Target: a volume per atom of 25.6 Å³ ± 0.1 Å³ for Bi3As5 (R3m). Setting varied: pressure. Method: PBEsol in VASP. Runs are available only at 0, 1, 2 and 3 GPa.

The search starts at 0 GPa, where the value is 26.1 Å³. The last result is too high. Given that pressure lowers the volume per atom, the search continues with 1 GPa. The result there is 25.6 Å³. The value falls inside the tolerance, and the search ends here.